The aim is to find the biaxial strain in the (100) plane at which Fe4Co3Ni (I4/mmm) has a density of 8.16 g/cm³, to within 0.03 g/cm³. Each run uses PBE in the unnamed plane-wave code. No setting other than -2.4, -1.2, 0, +1.2 and +2.4 % is available for a run.

The first run, at +2.4 %, gives 8.02 g/cm³. So far the result is too low. It is known that stretching a crystal usually lowers its density. The search therefore moves to 0 %, which gives 8.26 g/cm³. The last two runs, joined by a straight line, meet the target near +1.0 %. Of the available settings, +1.2 % is closest. It gives 8.14 g/cm³. With the target at 8.16 g/cm³, the result falls within the tolerance. The search therefore stops.